Target: maximum gap near the Fermi level = 1.096 eV ± 0.070 eV. Candidates: 9 point defects in crystals that contain silicon. Method: GFN1-xTB in tblite, one candidate per run. For each candidate, the change in volume per atom is available from earlier calculations. The values are these:

| candidate | crystal structure | defect | change in volume (%) |
|---|---|---|---|
| Si | I4_1/amd | In-doped, +1% biaxial strain in the (001) plane, cell of 54 atoms | 0.47 |
| SiGe | R3m | B-doped, +2.4% biaxial strain in the (0001) plane, cell of 32 atoms | −1.50 |
| Si5PbC6 | P3m1 | Al-doped, cell of 36 atoms | 0.81 |
| Si5GeN8 | R-3m | Sn-doped, cell of 28 atoms | 1.56 |
| SiGe5 | Imm2 | 20% B | −3.02 |
| Si7SnC8 | R3m | 4.17% B | 0.86 |
| Si4Ge5Sn | Cm | C-doped, cell of 30 atoms | −4.96 |
| SiGe5C6 | P31m | B-doped, cell of 36 atoms | 1.10 |
| SiC | P6_3mc | 6.25% N, −1.5% biaxial strain in the (0001) plane | 0.02 |

The choice is guided by earlier results for point defects in crystals that contain silicon, in which a larger change in volume per atom was mostly accompanied by a larger maximum gap near the Fermi level. The first candidate is Al-doped Si5PbC6, with a maximum gap near the Fermi level of 2.100 eV. Since the value lies above the target, B-doped SiGe is chosen for its smaller change in volume per atom of −1.50 %. It yields 0.235 eV. A linear estimate gives about −0.43 % for the change in volume per atom required. Among the candidates not yet calculated, SiC with 6.25% N is closest at 0.02 %. Its result is 2.020 eV. Search for 1.096 eV: closed without a match. The change in volume per atom sought lies between −1.50 % and 0.02 %, as inferred from the results so far and from the search rule. No remaining candidate lies in that interval. Best result: 0.235 eV, for B-doped SiGe.